Candidates are taken from 10 crystals that contain niobium and calculated one by one with the chgnet package at the CHGNet 0.3.0 level, until one has a Young's modulus within 5.00 GPa of 145.12 GPa. Table: volume per atom per candidate, from earlier calculations.

```
candidate	structure	volume per atom (Å³)
TaNbV2O8	P-1	11.6
Ta2NbVO8	Cmm2	12.1
NbW2	Fmmm	16.8
NbW2O8	Cmmm	12.2
HfTi2NbO8	C2/m	11.6
HfTi2NbO8	Cmmm	11.6
SrNbO3	cubic perovskite	13.7
LiNbFeBiO6	Pm	14.4
TaNbV2O8	P-4m2	12.8
Li2NbSbO6	R-3	11.0
```

Earlier results for crystals that contain niobium show that those with a larger volume per atom mostly have a lower Young's modulus. This guides the choice of candidates.

For TaNbV2O8 (P-4m2), the first candidate, the calculation gives 53.50 GPa. Too low. Next candidate with a smaller volume per atom: Li2NbSbO6 (11.0 Å³), result 178.48 GPa. Since the value is above the target, Ta2NbVO8 is chosen for its larger volume per atom (12.1 Å³). Result: 125.18 GPa. The value is too low. TaNbV2O8 (P-1), whose volume per atom is smaller at 11.6 Å³, is calculated next and gives 143.16 GPa. Search complete: this crystal meets 145.12 GPa.